Finding the biaxial strain in the (0001) plane at which CoNiO2 (R-3m) has the wanted density

We want to find the biaxial strain in the (0001) plane at which the density of CoNiO2 (R-3m) comes to 6.569 g/cm³, to within 0.020 g/cm³, using PBEsol calculations in the unnamed code. The calculations can be done at 0, +1.2, +2.4 and +3.6 % and at no other settings.

A first run at 0 % yields 6.678 g/cm³. Our current value was too high. Physics helps here: stretching a crystal usually lowers its density. That fixes the side of the next setting, +2.4 %, and the run there gave 6.455 g/cm³. A straight line through the last two runs reaches the target at about +1.2 %. The nearest setting available is +1.2 %, and it gives 6.565 g/cm³. That meets the target of 6.569 g/cm³ within the tolerance, which ends the search after three runs.

For reference, all of these runs are collected in the following table in the order they were carried out.

| strain (%) | density (g/cm³) |
|---|---|
| 0 | 6.678 |
| 2.4 | 6.455 |
| 1.2 | 6.565 |